This search addresses the share of Sb replaced by As at which SiSb2O7 (P6_3/m) attains a volume per atom of 14.803 Å³ (tolerance 0.080 Å³), using SevenNet 0.13.0 at the SevenNet-0 level. Runs could be performed at 0, 25, 50, 75 and 100 % only.

The first run, at 75 %, gives 13.928 Å³.

This falls short of the target, and with only one run available the direction of change is unknown. A run at 100 % gives 13.416 Å³.

Linear estimation based on the last two runs gives a setting of about 32 %. The run at 25 %, the closest available, results in 14.755 Å³.

With this value, the target of 14.803 Å³ is reached within the tolerance after three runs, and the search was stopped.